Finding the biaxial strain in the (001) plane that gives Mn2Fe3Ni7 (Fmmm) the wanted strain normal to the plane

Question: at which biaxial strain in the (001) plane does Mn2Fe3Ni7 (Fmmm) reach a strain normal to the plane of -0.6 %, to within 0.1 %? The answer comes from PBEsol calculations run in VASP. We only have calculations at -1, -0.5, +0.5 and +1 %, so those are the settings to choose from.

Starting at -0.5 %, we get 0.4 %. So far the result is too high. We know that a crystal that is stretched in a plane usually gets thinner across it, so the search moves to +0.5 %. That run gives -0.3 %. A linear estimate from the last two runs points to about +0.93 %. We use +1 %, the closest setting available, and get -0.6 %. This is close enough to the target of -0.6 %, and the search ends after three runs.